Here the candidates are 9 crystals of space group P6_3mc that contain nitrogen, and the target is a formation energy of 0.49 eV/atom within 0.04 eV/atom. We compute it with r2SCAN in GPAW 26.7.0 for one crystal at a time. Previous calculations have already given the volume per atom of all candidates, summarised below.

```
candidate,volume per atom (Å³)
MoN,10.04
CuSiSN,19.64
Al2BN3,9.01
RuMoCN,10.34
NaSnN,17.38
CuGeSN,20.40
CuCSN,17.03
AgSnN,16.42
RuWCN,10.51
```

For crystals of space group P6_3mc that contain nitrogen, earlier results suggest a simple rule: a larger volume per atom usually means a higher formation energy. We let this rule steer the search.

We start with CuCSN and obtain 0.11 eV/atom.

With the value too low, the next choice is CuSiSN, which has a larger volume per atom of 19.64 Å³ and gives 0.50 eV/atom.

That makes it the crystal we set out to find.